### A crystal with a chosen heat capacity at 300 K, picked from crystals of three elements

Among 9 crystals of three elements, which one has a heat capacity at 300 K of 23.87 J/(K·mol of atoms), within 0.10 J/(K·mol of atoms)? PBEsol calculations in Quantum ESPRESSO are run for one candidate at a time.

Known mean nearest-neighbour distance, taken from earlier calculations, per candidate:

```
candidate          mean nearest-neighbour distance (Å)
Al2NiRu (Heusler)                                 2.53
TiAlAu2 (Heusler)                                 2.76
TiInAu2 (Heusler)                                 2.84
LiPd2Ge (Heusler)                                 2.59
Ca4TeS3 (Pm-3m)                                   2.91
Cs3RbBr4 (Pm-3m)                                  3.56
NbCu3Te4 (P-43m)                                  2.59
InB2N3 (P3m1)                                     1.62
Ca3PbO (Pm-3m)                                    2.60
```

Among crystals of three elements, those with a larger mean nearest-neighbour distance mostly have a higher heat capacity at 300 K. The search uses this. The first candidate is Ca3PbO. Its heat capacity at 300 K is 23.61 J/(K·mol of atoms). Too low. Next is a crystal with a larger mean nearest-neighbour distance, TiInAu2 at 2.84 Å. Result: 25.55 J/(K·mol of atoms). That is too high. So the next candidate has a smaller mean nearest-neighbour distance: TiAlAu2, with 2.76 Å. It gives 24.89 J/(K·mol of atoms). The search ended without a match after three runs. The results so far and the search rule place the wanted mean nearest-neighbour distance between 2.60 Å and 2.76 Å. None of the untried candidates falls in that range. The closest result was that of Ca3PbO, with 23.61 J/(K·mol of atoms).